We looked for the biaxial strain in the (001) plane at which the density of VW2 (Fmmm) comes to 15.57 g/cm³, give or take 0.03 g/cm³. All runs were done with PBEsol in VASP. Runs exist for -1.6, -0.8, 0, +0.8 and +1.6 % and for no other settings.

The search begins at 0 %, with a result of 15.63 g/cm³.

The value so far is too high. Since stretching a crystal usually lowers its density, the next setting to try is +0.8 %, which gives 15.49 g/cm³. This search has no setting that works. The target of 15.57 g/cm³ sits between the results for 0 % and +0.8 %, which are next to each other among the available settings, and neither is close enough. Of the two, 0 % comes nearest with 15.63 g/cm³. A linear interpolation gives about +0.34 % for the target.